Which thickness of a film with (11-20) faces gives AlN (wurtzite) an electron affinity of 3.35 eV, within 0.02 eV? Each run is a PBE calculation in Quantum ESPRESSO. Runs are limited to 4.7, 6.3, 7.8 and 9.4 Å.

Initial setting 6.3 Å gives 3.07 eV.

Below target. To find the direction, a second run at 9.4 Å: 2.87 eV.

Wrong direction. Next run on the other side, at 4.7 Å: 3.34 eV.

This meets the target within the tolerance, and no further runs are needed.